It is asked at which biaxial strain in the (0001) plane the volume per atom of TaWSe4 (P-6m2) reaches 22.9 Å³, within 0.1 Å³. The question is answered by calculations with rev-vdW-DF2 in VASP 6.6.1. The settings open to calculation are restricted to 0, +1.5, +3 and +4.5 %.

The first run, at 0 %, gives 21.3 Å³. The value obtained so far is too low. Since stretching a crystal usually gives it more volume, the next run is made at +3 %, which gives 22.4 Å³. A straight line drawn through the last two points meets the target at about +4.4 %. The next run is carried out at the nearest available setting, +4.5 %, with the result 22.9 Å³. This is within the tolerance, and the search ends.

The runs described above are listed in the table below in the order in which they were carried out.

\begin{tabular}{lr}
\hline
strain (\%) & volume per atom (Å³) \\
\hline
0 & 21.3 \\
3 & 22.4 \\
4.5 & 22.9 \\
\hline
\end{tabular}